Tuning the volume per atom of ZnCdO2 (P3m1) by biaxial strain in the (0001) plane

Task: find the biaxial strain in the (0001) plane at which ZnCdO2 (P3m1) has a volume per atom of 14.207 Å³ (tolerance 0.020 Å³). Method: PBE, in SIESTA. Given: calculations can be carried out at -2.25, -1.5, -0.75 and 0 % and at no intermediate or further setting.

Starting at 0 %: 14.597 Å³. The value is too high. Given that stretching a crystal usually gives it more volume, the appropriate next setting is −0.75 %. The run with −0.75 % gives 14.470 Å³. By a straight line through the last two points, the target lies at about −2.30 %. Next run at −2.25 %, the nearest possible setting, gives 14.220 Å³. This is within the tolerance, and the search ends.

The following table gives every run above, in chronological order.

| strain (%) | volume per atom (Å³) |
|---|---|
| 0 | 14.597 |
| −0.75 | 14.470 |
| −2.25 | 14.220 |